Worked exercise: searching crystals that contain barium for a given effective electron mass

We are given 10 crystals that contain barium. We look for one whose effective electron mass equals 0.44 mₑ to within 0.01 mₑ. Each candidate is calculated separately with PBEsol in FLEUR MaX-R8.1. Before these calculations, all structures had been relaxed with PBE. Earlier calculations provide one number per candidate, the minimum direct gap. The table shows them.

| candidate | minimum direct gap (eV) |
|---|---|
| BaPbF4 (R-3m) | 4.8 |
| Ba2NaLiPd2H6 (P-3m1) | 1.7 |
| Ba2ZrPbO6 (Fm-3m) | 2.0 |
| Ba2ClOF (Cmme) | 3.1 |
| BaLiBi (P-62m) | 0.5 |
| BaSrF4 (P4/mmm) | 6.5 |
| Ba2TiPbO6 (P4/mmm) | 1.0 |
| BaTiO3 (cubic perovskite) | 1.8 |
| Ba2ZrTiO6 (Fm-3m) | 2.3 |
| CsBaI3 (cubic perovskite) | 3.6 |

Among crystals that contain barium, a larger minimum direct gap mostly goes with a larger effective electron mass. This is known from earlier results. It helps us choose the next candidate.

First we take BaPbF4. Its effective electron mass is 0.62 mₑ. The last result lies above the target. We pick Ba2ClOF, since its minimum direct gap of 3.1 eV is smaller. Its result is 0.49 mₑ. We draw a straight line through the last two results. It reaches the target near a minimum direct gap of 2.4 eV. The closest candidate left is Ba2ZrTiO6 (2.3 eV), which gives 0.62 mₑ. For Ba2ZrTiO6, the value went the wrong way. So the minimum direct gap does not fully determine the outcome. The search goes on. We are above the target. We therefore move to a smaller minimum direct gap. The candidate BaLiBi has 0.5 eV and gives 0.10 mₑ. From the last two points, a straight line predicts a minimum direct gap of roughly 1.7 eV. The nearest remaining crystal is Ba2NaLiPd2H6, with 1.7 eV. It yields 0.45 mₑ. The value matches the target within the tolerance. This crystal is the one sought, found after five runs.